### Which thickness of a film with (11-20) faces gives GaP (wurtzite) the ionisation energy we want

Here's the question. At what thickness of a film with (11-20) faces does the ionisation energy of GaP (wurtzite) reach 5.797 eV, within 0.010 eV? We answer it with MS2 calculations in GPAW. Structures first, then these numbers. The structures were relaxed with PBE. We can't pick any setting we like. We can run at 3.9, 5.8, 7.8 and 9.7 Å, and only there.

Start with 5.8 Å. It comes out at 5.914 eV. That's too high. One run doesn't tell us which way to go. So we try 3.9 Å next. It gives 6.013 eV. The value went the wrong way. So we switch sides and run 7.8 Å. That comes out at 5.799 eV. This one is within the tolerance. So we are finished. It took three runs.